Finding the pressure that gives AlB3N4 (Imm2) a chosen density

Let's find the pressure at which the density of AlB3N4 (Imm2) hits 2.673 g/cm³, within 0.020 g/cm³. We use VASP with rev-vdW-DF2 for each run. Keep in mind that runs are possible only at 0, 1.5, 3, 4.5 and 6 GPa, and at no other setting.

Starting at 0 GPa, we get 2.369 g/cm³.

The value so far is too low. We know that pressure raises the density, so the next setting should be on the side this points to. That is 1.5 GPa, and it gives 2.472 g/cm³.

Putting a straight line through the last two results puts the target at roughly 4.4 GPa. The closest setting is 4.5 GPa, and there we get 2.620 g/cm³.

If we draw a straight line through the last two points, it hits the target near 5.6 GPa. So we run at 6 GPa, the closest available setting, and get 2.682 g/cm³.

This one is on target: 6 GPa gives 2.682 g/cm³. In all, we needed four runs.